# Which biaxial strain in the (11-20) plane gives Mg2SeS (R-3m) the wanted minimum direct gap

For Mg2SeS (R-3m), the biaxial strain in the (11-20) plane is changed until the minimum direct gap comes to 2.268 eV, within 0.020 eV. Method: PBEsol. Program: the unnamed code. Runs are available only at -2.4, -1.2, 0, +1.2 and +2.4 %.

The first run is at +1.2 %. It gives 2.491 eV. Too high. A second run at 0 % shows which way to go. It gives 2.696 eV. A straight line through the last two runs reaches the target at about +2.5 %. The nearest setting available is +2.4 %. It gives 2.277 eV. This meets the target of 2.268 eV. No further runs.